**Which of the point defects in crystals that contain indium meets the defect formation energy requirement**

The task is to find which of 12 point defects in crystals that contain indium has a defect formation energy of 1.566 eV, within 0.300 eV. We calculate the defect formation energy one candidate at a time with PET-OMat-S in UPET 0.3.1.

Earlier calculations give the outward shift of the neighbours of each candidate, as listed below.

```
candidate    crystal structure                                                                        defect  mean outward shift of neighbours (Å)
Al2GaInP4                 P3m1                                                  Ga vacancy, cell of 31 atoms                                 -0.03
Al3In2As3P2                R3m                   Al-on-As antisite (next to 3 Al and 1 In), cell of 30 atoms                                  0.08
GaInO3                     R32                                                  Ga vacancy, cell of 39 atoms                                  0.22
InAg3                     Cmmm  Ag-on-In antisite, +0.5% biaxial strain in the (110) plane, cell of 32 atoms                                 -0.03
AlGaInN3                  P3m1                             Ga-on-Al antisite (site 1 of 2), cell of 36 atoms                                  0.06
InSb                     I-4m2                                                  In vacancy, cell of 31 atoms                                 -0.01
Al3In2Sb5                  R3m                             Al-on-Sb antisite (site 5 of 5), cell of 30 atoms                                 -0.11
MgAlInO4                   R3m                                           In-on-Mg antisite, cell of 28 atoms                                  0.10
Cr4InAgSe8               F-43m                          Se vacancy (next to 3 Cr and 1 In), cell of 27 atoms                                 -0.12
Sc2Al2InN5                R-3m                                                  Al vacancy, cell of 39 atoms                                  0.12
Sc2InN3                   Immm                                                  In vacancy, cell of 29 atoms                                  0.10
ScInN2                    R-3m          Sc vacancy, −2% biaxial strain in the (0001) plane, cell of 27 atoms                                  0.16
```

Earlier results show a trend within point defects in crystals that contain indium. A larger outward shift of the neighbours mostly comes with a higher defect formation energy, which points to the next candidate.

Starting with the In vacancy in InSb, we obtain 0.653 eV. That is too low, so the next candidate has a larger outward shift of the neighbours: the Ga-on-Al antisite in AlGaInN3, at 0.06 Å. It gives 1.738 eV. That result matches the target within the tolerance, and this crystal is the one the search looks for.